This entry searches 13 crystals of space group P4/mmm that contain silicon for one with a maximum zone-centre phonon frequency without LO shift of 421.4 cm⁻¹, allowing 40.0 cm⁻¹. I calculate candidates in turn with PET-OMAD-S, using UPET.

For each candidate, the table below lists the mean nearest-neighbour distance from earlier calculations.

| candidate | mean nearest-neighbour distance (Å) |
|---|---|
| SiH2S | 1.805 |
| IrRuSi2 | 2.537 |
| La6MgSi | 3.358 |
| SiTeH2 | 1.944 |
| SiH2Se | 1.857 |
| ZnRu2Si | 2.514 |
| V2SiC | 2.247 |
| Ta2SiC | 2.391 |
| HfWSi2 | 2.656 |
| Nb2SiC | 2.393 |
| CoPdSi4 | 2.334 |
| ZrSiCN | 2.167 |
| Ta3Si5 | 2.742 |

Among crystals of space group P4/mmm that contain silicon, the mean nearest-neighbour distance and the maximum zone-centre phonon frequency without LO shift have mostly moved in opposite directions in earlier results: where the mean nearest-neighbour distance is larger, the maximum zone-centre phonon frequency without LO shift is usually lower. The search uses this as a guide.

I start with SiH2S, which gives 1343.4 cm⁻¹. Since the value is too high, a larger mean nearest-neighbour distance is needed. HfWSi2 has 2.656 Å and gives 324.8 cm⁻¹. The last two results, on a straight line, call for a mean nearest-neighbour distance near 2.575 Å. IrRuSi2 comes closest with 2.537 Å and gives 426.5 cm⁻¹. So this is the crystal that fits the target of 421.4 cm⁻¹. The search ends after three runs.